The task was to find the share of Zr replaced by Pb at which the lattice parameter a of Zr4CN3 (Pm-3m) reached 4.5773 Å, within 0.0060 Å. This was determined with PET-OMAD-S calculations in UPET. The available runs covered 0, 6.25, 12.5 and 25 %, and nothing in between or beyond.

The starting point was 6.25 %. The result was 4.6133 Å.

This was too high. With only one run, the direction was not yet known, so a second run was made at 12.5 %. It gave 4.6482 Å.

That step was in the wrong direction. A run at 0 % on the opposite side followed and returned 4.5802 Å.

This was within the tolerance, and the search ended after three runs.